Here we look for a thickness of a film with (110) faces that brings the work function of Au (bcc) to 5.26 eV. The tolerance is 0.01 eV. The runs use PBEsol in VASP 6.6.1. Keep the available settings in mind. They are 4.6, 6.9, 9.2 and 11.5 Å, and nothing in between.

First run: at 6.9 Å, we get 5.30 eV. The result is too high. To see which way to go, we need a second run. At 11.5 Å we get 5.27 eV. That is within the tolerance, so the search stops here.